The aim here is to find the biaxial strain in the (0001) plane at which Mg4Te3Se (P3m1) has a volume per atom of 32.28 Å³, to within 0.04 Å³. The runs were done with SevenNet-l3i5 in SevenNet 0.13.0. Bear in mind that we can only look at -1, -0.5, 0, +0.5 and +1 %, since those are the settings for which runs can be done here.

The search begins at 0 %, which gives 32.49 Å³.

The value so far is too high. Since stretching a crystal usually gives it more volume, the next setting to try is -0.5 %, which gives 32.30 Å³.

That meets the target within the tolerance, which ends the search after two runs.